### Search over biaxial strain in the (0001) plane for a prescribed mean nearest-neighbour distance of Ti4AlN3 (P6_3/mmc)

We sought the biaxial strain in the (0001) plane at which the mean nearest-neighbour distance of Ti4AlN3 (P6_3/mmc) reaches 2.1423 Å, within 0.0010 Å, using PET-OMAD-S+D3(BJ) calculations in UPET 0.3.1. Runs are available at 0, +1, +2 and +3 % and at no other settings.

The initial setting of +3 % results in 2.1625 Å. Because stretching a crystal usually moves its atoms apart, a result that is too high points towards +1 %. The calculation at that setting gives 2.1490 Å. The last two values, joined by a straight line, point to about 0.0 %. Since 0 % is the closest available setting, it was used next and gives 2.1420 Å. With the target of 2.1423 Å now matched within the tolerance, the search ends after three runs.

All runs described above are summarised below, in the order in which they were performed.

```
strain (%)  mean nearest-neighbour distance (Å)
3                                        2.1625
1                                        2.1490
0                                        2.1420
```